Among 15 crystals that contain zinc, one is to be found whose volume per atom equals 17.87 Å³ within a tolerance of 0.90 Å³. The candidates are calculated one after another, with CHGNet 0.3.0 in the chgnet package. For all candidates, the mean atomic mass is known in advance. The values are as follows.

```
candidate,mean atomic mass (u)
ZnO (zinc blende),40.69
SrZn2Sb2 (P-3m1),92.38
MgZn2Be2O5 (Cm),25.31
ZnGeAsP (P-4),60.98
GdZn (CsCl type),111.31
CdZnS2 (P-4m2),60.48
Mg2ZnCd2HgTe6 (C2),108.75
Zn4CdSe5 (I-4m2),76.88
Mn4ZnO8 (C2/m),31.78
ZnTe (wurtzite),96.49
CaZn5 (P6/mmm),61.16
ZnAl2O4 (spinel),26.19
Zn3CdO4 (Pm),46.57
BaZnO2 (P3_121),58.68
MgZnTe2 (P3m1),86.22
```

The selection is guided by earlier results for crystals that contain zinc, in which a higher mean atomic mass mostly accompanies a larger volume per atom.

For ZnO, taken first, the volume per atom comes out as 12.41 Å³. Since the result falls short of the target, the next candidate should have a higher mean atomic mass. CdZnS2 is chosen (60.48 u), and 23.02 Å³ is obtained. A straight-line estimate gives a mean atomic mass of approximately 50.87 u for the target. Of the candidates left, Zn3CdO4 lies nearest, at 46.57 u, and a value of 13.48 Å³ is found. If the last two results are joined by a straight line, the target corresponds to a mean atomic mass of roughly 52.97 u. Among those not yet calculated, BaZnO2 (58.68 u) is nearest, and the result is 17.61 Å³. This crystal meets the target within the tolerance, and no further candidates are examined after four runs.